### Searching crystals that contain magnesium for a target density

We ask which of 15 crystals that contain magnesium has a density of 3.4 g/cm³, within 0.2 g/cm³. We compute the density for one candidate at a time with PET-OMAD-S in UPET.

We list the candidates together with their known mean atomic masses.

| candidate | structure | mean atomic mass (u) |
|---|---|---|
| CsMg2TlCl6 | P-6m2 | 59.86 |
| MgPb2 | P-6m2 | 146.23 |
| MgGa2As2 | Cmmm | 62.72 |
| MgZn3Se4 | Cm | 67.04 |
| CaMg14Nb | P-6m2 | 29.58 |
| Mg2HgPbSe4 | P3m1 | 96.54 |
| MgZrAl4N6 | Cm | 25.62 |
| MgZn3Se4 | Cc | 67.04 |
| MgC2 | P4_2/mnm | 16.11 |
| MgCd3Te2S2 | R3m | 85.11 |
| Mg2ZnGeS4 | P4mm | 39.36 |
| MgInAgSn | F-43m | 91.43 |
| MgZn3TeSe2S | Pm | 67.26 |
| LaMgTl | P-62m | 122.53 |
| Li2MgIn | Heusler | 38.25 |

Earlier results for crystals that contain magnesium show that a higher mean atomic mass mostly goes with a higher density. This trend guides the choice of candidates. We start with MgZn3Se4 (Cc), which gives 4.8 g/cm³. The value lies above the target, so we move to a lower mean atomic mass. Mg2ZnGeS4 has 39.36 u and gives 3.8 g/cm³. A straight line through the last two results puts the target at a mean atomic mass of about 28.29 u. Among the remaining candidates, CaMg14Nb comes nearest, at 29.58 u. It gives 2.2 g/cm³. The last two results define a straight line. It meets the target at a mean atomic mass of roughly 36.91 u. We take Li2MgIn (38.25 u), the nearest candidate left, and obtain 3.5 g/cm³. With this result inside the tolerance, the search identifies this crystal and stops.